Finding the biaxial strain in the (001) plane that gives MgZnCd2O4 (Amm2) a chosen density

The aim is to find the biaxial strain in the (001) plane at which MgZnCd2O4 (Amm2) has a density of 5.72 g/cm³, within 0.01 g/cm³. The runs were made with PBEsol in VASP 6.6.1. For this question the available settings are -3.6, -2.4, -1.2 and 0 %. No other values can be computed.

The first run, at 0 %, gives 5.65 g/cm³.

It is known that stretching a crystal usually lowers its density. As the value obtained so far is too low, the search moves to -2.4 %, and the result there is 5.73 g/cm³.

This meets the target of 5.72 g/cm³ within the tolerance, and no further runs are needed.